Here I look among 14 crystals of space group P-4m2 for one with an entropy at 298 K of 38.6 J/(K·mol of atoms) within 1.0 J/(K·mol of atoms), calculating each candidate in turn with PBEsol in Quantum ESPRESSO 7.5. Below is the mean atomic mass of every candidate, known before the search.

\begin{tabular}{lr}
\hline
candidate & mean atomic mass (u) \\
\hline
Be2TeSe & 56.1 \\
Zn2SeO & 56.4 \\
AlBP2 & 24.9 \\
Mg2TeSe & 63.8 \\
Al2SbP & 51.7 \\
InAlSb2 & 96.3 \\
ZnHgSe2 & 106.0 \\
GeSiC2 & 31.2 \\
AlBAs2 & 46.9 \\
MgZnO2 & 30.4 \\
Zn2TeSe & 84.3 \\
NbSiC2 & 36.3 \\
InBN2 & 38.4 \\
TiAlN2 & 25.7 \\
\hline
\end{tabular}

In earlier results for crystals of space group P-4m2, the entropy at 298 K is mostly higher when the mean atomic mass is higher. This tells me which candidate to try.

The first candidate is Zn2SeO. Its entropy at 298 K is 30.8 J/(K·mol of atoms). The value is too low, so the next candidate is Zn2TeSe, with a higher mean atomic mass of 84.3 u. It yields 38.7 J/(K·mol of atoms). This is the crystal I was looking for, found after two runs.